Task: find which of 9 crystals with the zinc-blende structure had a density of 5.11 g/cm³, within 0.10 g/cm³. The density was calculated with optB88-vdW in VASP 6.6.1, one candidate at a time.

The table gives the known mean atomic mass of every candidate.

| candidate | mean atomic mass (u) |
|---|---|
| HgTe | 164 |
| BeTe | 68 |
| GaP | 50 |
| GaAs | 72 |
| BAs | 43 |
| GaF | 44 |
| HgSe | 140 |
| HgS | 116 |
| GaSb | 96 |

The next candidate was chosen using earlier results for crystals with the zinc-blende structure, in which a higher mean atomic mass mostly came with a higher density.

Run 1 was on GaF. The density came to 3.31 g/cm³. Too low, so a crystal with a higher mean atomic mass was taken next: GaSb (mean atomic mass 96 u). It gave 5.33 g/cm³. Too high, so a crystal with a lower mean atomic mass was taken next: GaAs (mean atomic mass 72 u). It gave 5.08 g/cm³. Its result lay within the tolerance, so this was the crystal looked for. The search ended after three runs.